# Finding among films that contain calcium a crystal with a target electron affinity

Using HSE06 in Quantum ESPRESSO, we calculated the electron affinity of one candidate at a time, looking among 9 films that contain calcium for a value of 1.666 eV within 0.080 eV. All crystal structures had been relaxed beforehand with r2SCAN. Before the search, we gathered the band gap of each candidate from earlier calculations:

| candidate | crystal structure | film | band gap (eV) |
|---|---|---|---|
| CaZn2P2(11-20) | P-3m1 | 6.0 Å | 1.4 |
| CaF2(111) | – | 9 Å, F at the surface | 8.6 |
| CaMoO4(001) | I4_1/a | 11.3 Å | 4.8 |
| CaCl2(001) | Pnnm | 8.2 Å | 6.4 |
| CaBr2(001) | rutile | 6.6 Å | 5.0 |
| CaC2(010) | C2/c | 8.2 Å | 3.4 |
| Ca3Br2F4(111) | – | 9 Å, Br at the surface | 5.4 |
| Ca3Cl2F4(111) | – | 9 Å, Cl at the surface | 6.9 |
| CaSO4(001) | Cmcm | 14.0 Å | 7.2 |

Earlier data on films that contain calcium showed a larger band gap mostly paired with a smaller electron affinity. The next candidate was chosen with this in mind. The search started with CaC2(010). Its electron affinity was 2.778 eV. The last value exceeded the target, so CaCl2(001), with its larger band gap of 6.4 eV, was calculated next, giving 1.689 eV. This crystal fell within the tolerance, so the search was complete after two runs.